This search asks at which share of In replaced by Al the volume per atom of GaInSb2 (P3m1) reaches 31.56 Å³, within 0.10 Å³. PBEsol calculations in VASP answer it. Runs exist only at the following settings: 0, 33.3, 66.7 and 100 %.

Starting at 100 %, the calculation gives 28.93 Å³.

A value that is too low at the outermost setting leaves only one direction open. The search therefore tries 33.3 % next and obtains 30.64 Å³.

That step points the right way but falls short, so we go further, to 0 %, which yields 31.57 Å³.

With this result inside the tolerance, the search is complete.

By interpolation, the value would be exactly 31.56 Å³ at about 0.4 %.